Calculations with PBE+D3(BJ) in VASP 6.6.1 were made, one candidate at a time, to find which of 8 crystals with the antifluorite structure had a density of 3.1 g/cm³ within 0.1 g/cm³.

Each candidate's mean atomic mass, known beforehand, is given in the table below.

```
candidate,mean atomic mass (u)
Mg2Si,25.56
Mg2Ge,40.41
Na2Se,41.65
Na2S,26.01
Mg2Sn,55.77
Ga2Au,112.14
Ca2As,51.69
Rb2S,67.67
```

For crystals with the antifluorite structure, a higher mean atomic mass had mostly gone with a higher density in earlier results, and this was used to decide which candidate to try.

The first candidate was Na2S, with a density of 1.9 g/cm³. This was too low, so a crystal with a higher mean atomic mass came next: Mg2Ge, whose mean atomic mass was 40.41 u. It gave 3.2 g/cm³. With 3.2 g/cm³, Mg2Ge was within the tolerance. The search ended after two runs.